So, for Sc3GaO6 (R3): which biaxial strain in the (0001) plane brings its band gap to 4.10 eV, to within 0.01 eV? We'll work it out with optB88-vdW, using CP2K. The runs are limited to -0.5, 0, +0.5 and +1 %, with nothing in between.

At 0 %, the result is 4.24 eV. We're over the target. To see which way things go, we try +0.5 %, and that gives 4.17 eV.

If you draw a straight line through the last two points, it reaches the target near +1.00 %. So we go to +1 %, the closest available, and get 4.10 eV. This result meets the target within the tolerance, and with three runs made, we're finished.

Here is the whole sequence of runs, first to last.

\begin{tabular}{lr}
\hline
strain (\%) & band gap (eV) \\
\hline
0 & 4.24 \\
0.5 & 4.17 \\
1 & 4.10 \\
\hline
\end{tabular}